At which pressure does the lattice parameter a of NbSn2S6 (P-3m1) reach 3.51 Å, within 0.01 Å? Calculations with r2SCAN+rVV10 in the unnamed plane-wave code are used to find it. Only the settings 0, 2, 4 and 6 GPa are available for runs.

The first run, at 0 GPa, gives 3.57 Å. The search moves to 2 GPa, because the value is too high and pressure usually shortens the lattice parameters. At 2 GPa the result is 3.55 Å. The last two results, joined by a straight line, reach the target at about 6.0 GPa. At 6 GPa, the nearest available setting, the result is 3.51 Å. This matches the target within tolerance. Three runs in total.